Goal: find, among 10 crystals of space group P2/m that contain platinum, a crystal whose degree of spin polarisation near the Fermi level is within 1.0 % of 55.3 %. The degree of spin polarisation near the Fermi level of each candidate is calculated separately with PBE in VASP.

The table below lists the volume per atom of every candidate, taken from earlier calculations.

```
candidate   volume per atom (Å³)
Ni5Pt                      11.85
Fe2NiPt3                   13.83
Mn5Pd3Pt2                  15.16
MnNi2Pt                    12.91
MnFe2CoPt2                 13.56
Fe3Pt                      13.07
Mn3Co2Pt5                  14.28
Fe2CoPt                    12.81
Fe2Ni2PdPt                 13.03
FeNi2Pt                    12.57
```

Among crystals of space group P2/m that contain platinum, a larger volume per atom has mostly gone with a lower degree of spin polarisation near the Fermi level in earlier results, and the search uses this as a guide.

Candidate 1, Mn3Co2Pt5, yields 18.2 %. Since the value is below the target, the next candidate has a smaller volume per atom: FeNi2Pt at 12.57 Å³, giving 67.1 %. The last two results, on a straight line, place the target near a volume per atom of 12.98 Å³. We take Fe2Ni2PdPt, the closest of the rest at 13.03 Å³, and obtain 57.9 %. A linear estimate from the last two results points to a volume per atom near 13.16 Å³. The closest remaining candidate is Fe3Pt, at 13.07 Å³, with 56.0 %. This crystal fits the requirement within the tolerance, which completes the search after four runs.